The mean nearest-neighbour distance of Si3Ge2 (R-3m) depends on the biaxial strain in the (11-20) plane, and the task is to find the setting at which it equals 2.3993 Å within 0.0020 Å. All calculations use PET-OMAD-S in UPET. Only the settings 0, +1.5, +3 and +4.5 % are available for the runs.

As a starting point, a run at +3 % yields 2.4098 Å. So far the value is too high. Since stretching a crystal usually moves its atoms apart, the next setting should lie on the side that corrects this, and 0 % was chosen. It gave 2.3798 Å.

A straight line through the last two results reaches the target at about +2.0 %. The nearest available setting is +1.5 %, which gives 2.3979 Å. The value now agrees with the target of 2.3993 Å within the tolerance, and the search is complete after three runs.